The aim is to establish the shear strain between [001] and [110] for which the Fermi velocity of AlRu (CsCl type) lies within 0.01 ×10⁵ m/s of 6.79 ×10⁵ m/s. To this end, runs at several settings were made with HSE06 in the unnamed code. The available settings are restricted to 0, +1.5, +3 and +4.5 %, and no intermediate values can be computed.

The initial run is made at +1.5 %. It gives 6.77 ×10⁵ m/s. As the result is too low and its dependence on the setting is not yet known, a second run is carried out at +4.5 %. The value obtained is 6.69 ×10⁵ m/s. The last step went in the wrong direction, so the next run is made on the other side, at 0 %. It gives 6.79 ×10⁵ m/s. It agrees with the target of 6.79 ×10⁵ m/s within the tolerance, which concludes the search.